Among 14 films with (11-20) faces, a crystal with an ionisation energy of 4.63 eV, within 0.06 eV, was sought. The ionisation energy was calculated for one candidate at a time with RPBE+D3 in GPAW 26.7.0. Prior to these calculations, the crystal structures were relaxed with PBEsol. Values of the band gap from earlier calculations are collected below for all candidates.

| candidate | crystal structure | film | band gap (eV) |
|---|---|---|---|
| GaAlAs2(11-20) | R3m | 8.0 Å | 1.127 |
| GaInSbN(11-20) | P3m1 | 3.9 Å | 1.575 |
| Al2SbP(11-20) | P3m1 | 12.3 Å | 0.886 |
| SrCaF4(11-20) | R-3m | 7.9 Å | 5.464 |
| GaIn2Sb3(11-20) | P3m1 | 4.5 Å | 1.159 |
| KSr2AsI2(11-20) | P-6m2 | 9.0 Å | 0.801 |
| CdZnS2(11-20) | R3m | 7.9 Å | 2.142 |
| GaInAsN(11-20) | P3m1 | 7.5 Å | 0.665 |
| GaP(11-20) | wurtzite | 7.7 Å | 1.865 |
| Sn(11-20) | R-3 | 7.0 Å, H-capped | 0.828 |
| Ag2IBr(11-20) | R3m | 6.7 Å | 2.037 |
| AlAs(11-20) | wurtzite | 4.0 Å | 2.055 |
| SrPbF4(11-20) | R-3m | 8.3 Å | 4.861 |
| CdSiCS(11-20) | P3m1 | 10.0 Å | 0.910 |

For films with (11-20) faces, earlier results indicate that the ionisation energy tends to be higher when the band gap is larger. This was used to select the next candidate.

For GaAlAs2(11-20), the first candidate, the calculated ionisation energy is 4.98 eV.

Too high. Moving to a smaller band gap, the next candidate is KSr2AsI2(11-20) (0.801 eV), which yields 3.05 eV.

The result is too low. The next candidate, CdSiCS(11-20), has a larger band gap (0.910 eV) and gives 4.66 eV.

This crystal meets the criterion, and the search stops here.